The biaxial strain in the (001) plane is adjusted until the strain normal to the plane of BaTiO3 (cubic perovskite) lies within 0.10 % of -1.41 %. Each run uses PET-OMat-S as implemented in UPET 0.3.1. Only the settings -2, -1, +1 and +2 % are accessible in the calculations.

The first run, at -1 %, gives 0.77 %. It is known that a crystal that is stretched in a plane usually gets thinner across it. With the current value too high, this fixes the side on which the next setting lies. The run at +1 % gave -0.72 %. A straight line through the last two runs reaches the target at about +1.9 %. The nearest available setting is +2 %, which gives -1.39 %. The target was -1.41 %, and this result lies within the tolerance. The search therefore ends.